## Search for a specified transverse speed of sound among crystals that contain nitrogen

Among 13 crystals that contain nitrogen, a crystal with a transverse speed of sound of 4.219 km/s within 0.090 km/s is sought. The transverse speed of sound is obtained for one candidate after another from MACE-MPA-0 calculations in MACE 0.3.16.

Each candidate is listed below together with its known mean atomic mass.

\begin{tabular}{lrr}
\hline
candidate & structure & mean atomic mass (u) \\
\hline
ScInN2 & P-4m2 & 46.95 \\
ZrNb2CN2 & P-3m1 & 52.84 \\
Zn2AlPN4 & I-4 & 30.59 \\
HfTiCrN3 & P3m1 & 53.40 \\
ZrHfTi2NbN5 & Imm2 & 52.84 \\
In2PN & P3m1 & 68.66 \\
Al5InP4N2 & Pm & 33.47 \\
TaW2N3 & Cm & 98.44 \\
Ti2NbN3 & Cmcm & 38.44 \\
Nb6CN2 & P-3m1 & 66.38 \\
HfMoN2 & P-6m2 & 75.61 \\
ZrTi4N5 & I4/m & 35.27 \\
In6Sb2As2PN & P1 & 93.94 \\
\hline
\end{tabular}

Within crystals that contain nitrogen, earlier results show a lower transverse speed of sound for most of those with a higher mean atomic mass. This serves as a guide in choosing among the candidates. A first calculation, for In6Sb2As2PN, gives 1.976 km/s. The result lies below the target, so Al5InP4N2 is taken next because of its lower mean atomic mass of 33.47 u. It gives 3.672 km/s. With the result too low, a candidate with a lower mean atomic mass is selected, namely Zn2AlPN4 at 30.59 u. It yields 4.212 km/s. This crystal matches the target of 4.219 km/s within the tolerance. The search ends after three runs.